This search looks among 17 crystals of the CsCl type for a heat capacity at 300 K of 21.7 J/(K·mol of atoms) within 0.2 J/(K·mol of atoms). Candidates are taken one by one, and each is calculated with PBEsol in VASP. The table below gives the volume per atom for each candidate, taken from earlier calculations.

| candidate | volume per atom (Å³) |
|---|---|
| YIn | 25.4 |
| MgRh | 14.7 |
| SrLi | 36.7 |
| BaHg | 34.2 |
| GaCo | 11.4 |
| GaRh | 13.4 |
| TaV | 15.4 |
| ZrZn | 17.9 |
| FeSi | 10.2 |
| CsCl | 33.7 |
| GaIr | 13.8 |
| HfOs | 16.7 |
| CaCd | 26.9 |
| InPd | 17.1 |
| BePd | 11.0 |
| AlRh | 13.1 |
| AlIr | 13.4 |

For crystals of the CsCl type, earlier results suggest that the heat capacity at 300 K is mostly higher where the volume per atom is larger. We use this as a guide.

1. First, YIn is calculated, with a result of 25.3 J/(K·mol of atoms).
2. The value is too high. FeSi, whose volume per atom is smaller at 10.2 Å³, comes next and gives 21.4 J/(K·mol of atoms).
3. A linear estimate from the last two results places the target near a volume per atom of 11.4 Å³. The nearest remaining candidate is GaCo (11.4 Å³), which yields 24.0 J/(K·mol of atoms).
4. The result lies above the target, so we pick BePd, whose volume per atom of 11.0 Å³ is smaller. Its result is 21.8 J/(K·mol of atoms).

The result is within the tolerance, so this is the crystal we were looking for.